## Tuning the minimum direct gap of B3PN2 (Imm2) through the strain along [100] under uniaxial stress

Our question concerns B3PN2 (Imm2): what strain along [100] under uniaxial stress brings its minimum direct gap to 1.81 eV, give or take 0.02 eV? To find out, we run mBJ calculations in VASP 6.6.1. The crystal structures used here had been relaxed beforehand with r2SCAN. You are limited to the settings -1.6, -0.8, 0, +0.8 and +1.6 %, and no runs can be made at values in between.

The first calculation, at 0 %, yields 1.70 eV. That is below the target, but one point is not enough to know in which direction to move. A second run at -1.6 % gives 1.44 eV. A straight line through the last two runs reaches the target at about +0.68 %. The nearest available setting is +0.8 %, and it gives 1.81 eV. This meets the target of 1.81 eV within the tolerance, and the search is complete.